Among 11 crystals of three elements, I looked for one with a longitudinal speed of sound of 2.34 km/s to within 0.20 km/s. The calculations were done with SevenNet-0 in SevenNet 0.13.0, one candidate at a time. The mean atomic mass of each candidate is already known and is listed below.

```
candidate  structure  mean atomic mass (u)
CuAuSn8         C222                 121.0
TaW2Mo          P2/m                 161.1
Ta5MoC6         C2/m                  89.4
SnPb3Te4      P4/mmm                 156.3
MgGeO3          Pnma                  29.0
InAuSn        P4/nmm                 143.5
ZnCdO2           R3m                  52.4
Cs2SiF6        Fm-3m                  45.3
TiSiO4          Fmmm                  23.3
LaScAl4        F-43m                  48.6
HfCu2Si2      I4/mmm                  72.4
```

What helps here is that, for crystals of three elements, earlier results show a higher mean atomic mass mostly going with a lower longitudinal speed of sound. I picked candidates on that basis. The first calculation, for LaScAl4, gave 5.28 km/s. The result lies above the target. The next candidate was CuAuSn8, with a higher mean atomic mass of 121.0 u, and it gave 2.71 km/s. Drawing a straight line through the last two results, the target should lie near a mean atomic mass of 131.4 u. The closest remaining candidate is InAuSn (143.5 u), which gave 2.45 km/s. That matches the target of 2.34 km/s within the tolerance, so this is the crystal I was looking for. It took three runs to find it.